**The share of Hg replaced by Mg at which HgTe (zinc blende) reaches a set maximum zone-centre vibration frequency**

The maximum zone-centre vibration frequency of HgTe (zinc blende) depends on the share of Hg replaced by Mg. The aim is a value of 249.9 cm⁻¹, within 2.0 cm⁻¹. The runs use r2SCAN in VASP. Calculations are available only at 0, 25, 50, 75 and 100 %.

The first run is at 25 %. It gives 243.6 cm⁻¹. The value so far is below the target. The direction of change is not yet known. A second run at 50 % gives 253.9 cm⁻¹. Between 25 % and 50 % there is no further setting. Their results enclose the target of 249.9 cm⁻¹. Neither lies within the tolerance. 50 % is closest, with 253.9 cm⁻¹. The target would be reached at about 40 % on a straight line.